Our goal is a crystal with a maximum zone-centre phonon frequency without LO shift of 543.68 cm⁻¹, allowing 10.00 cm⁻¹ either way. There are 10 crystals of two elements to choose from, and each calculation, done with r2SCAN in the unnamed code, covers one of them. We already know the mean atomic mass of every candidate, as listed below.

| candidate | mean atomic mass (u) |
|---|---|
| Pd2Pt (I4/mmm) | 136.0 |
| WP2 (Cmc2_1) | 81.9 |
| FeSb2 (Pnnm) | 99.8 |
| RhSb3 (Im-3) | 117.0 |
| TiGa3 (Cu3Au type) | 64.3 |
| TiMo (CsCl type) | 71.9 |
| MgO (wurtzite) | 20.2 |
| VSi2 (Fddd) | 35.7 |
| FeSb (P6/mmm) | 88.8 |
| NiSn2 (P-3m1) | 98.7 |

Earlier results for crystals of two elements show that those with a higher mean atomic mass mostly have a lower maximum zone-centre phonon frequency without LO shift. We use this to guide the choice. Starting with NiSn2, we get 197.48 cm⁻¹. Being below the target, the result points to a lower mean atomic mass. For MgO (mean atomic mass 20.2 u), the calculation gave 538.92 cm⁻¹. So this crystal is the one we were looking for.